Among 10 crystals that contain tantalum, the aim is to find one with a formation energy of -3.2620 eV/atom, within 0.0600 eV/atom. The formation energy is calculated with PBE in CP2K 2026.2, one candidate at a time.

The starting point is the mean nearest-neighbour distance of each candidate, taken from earlier calculations. The table lists them.

```
candidate  structure  mean nearest-neighbour distance (Å)
Ta3Te4        P6_3/m                                 2.82
Ta2W3C2N3       P3m1                                 2.20
Ta2Nb3P5        Amm2                                 2.54
LuTaO4          C2/c                                 1.95
Ta3Nb3Ge2        R32                                 2.66
TaFePb2O6      Fm-3m                                 2.17
ZrTaSiGe      Pmn2_1                                 2.66
ZrTaGe2         R-3m                                 2.66
TaNbSi2         Immm                                 2.60
Ta5AlC6         Pmmm                                 2.20
```

Among crystals that contain tantalum, the mean nearest-neighbour distance and the formation energy mostly rise together, according to earlier results. The search uses this relation. The first candidate is Ta2W3C2N3. Its formation energy comes out as -0.6536 eV/atom. Since the result is too high, a candidate with a smaller mean nearest-neighbour distance is chosen. LuTaO4 has a mean nearest-neighbour distance of 1.95 Å and gives -3.2750 eV/atom. This crystal meets the target of -3.2620 eV/atom within the tolerance. Two runs were needed in total.